Calculations with AM05, performed in SIESTA, are used to determine the biaxial strain in the (10-10) plane at which Cd2SiSnO6 (R3) attains a band gap of 1.729 eV, to within 0.007 eV. Prior to these calculations, all structures were relaxed with PBEsol. The set of settings at which calculations were possible is limited to -3.6, -2.4, -1.2 and 0 %.

Calculated at 0 %, the value is 1.590 eV.

A value that is too low at an extreme setting leaves only one direction open. Accordingly, −1.2 % was examined next, and it gave 1.655 eV.

A straight line through the preceding two runs meets the target at approximately −2.6 %. Since −2.4 % is the nearest setting available, the calculation is made there, giving 1.701 eV.

Drawing a straight line through the two most recent results suggests about −3.1 %. The run is therefore made at −3.6 %, the nearest available setting, and yields 1.727 eV.

This value meets the target of 1.729 eV within the tolerance, so no further runs are required.